To find which of 10 crystals that contain aluminium reaches a band gap of 1.802 eV to within 0.070 eV, candidates were calculated in turn using r2SCAN+D3(BJ) as implemented in VASP. Before the calculations, the structures were relaxed with PBEsol.

The mean atomic mass of each candidate is already known and is listed in the following table.

\begin{tabular}{lrr}
\hline
candidate & structure & mean atomic mass (u) \\
\hline
Al5As3P2 & Cm & 42 \\
AlGaInSb3 & Imm2 & 96 \\
Al2GaP3 & C222 & 36 \\
AlGaInN3 & Imm2 & 42 \\
AlGa2SbAs2 & P3m1 & 73 \\
Al2GaP3 & I-4m2 & 36 \\
AlGaO3 & Cm & 29 \\
Al2GaInS6 & Pm & 43 \\
AlIn7Sb5P3 & P3m1 & 96 \\
Al4GaIn5Sb10 & Pm & 98 \\
\hline
\end{tabular}

Among crystals that contain aluminium, a higher mean atomic mass has in earlier results mostly gone with a smaller band gap, which served as a guide in choosing the next candidate. The first candidate is Al4GaIn5Sb10, whose band gap comes out as 0.529 eV. Too low a value calls for a lower mean atomic mass, so AlGa2SbAs2, with 73 u, follows and gives 0.221 eV. The outcome for AlGa2SbAs2 runs counter to the expected trend, so the mean atomic mass cannot be the sole guide. As the value is below the target, Al2GaP3 (C222) is chosen next for its lower mean atomic mass of 36 u, and it gives 1.915 eV. Too high a value calls for a higher mean atomic mass, so Al5As3P2, with 42 u, follows and gives 1.781 eV. Its result meets the target of 1.802 eV within the tolerance, which identifies it as the crystal sought.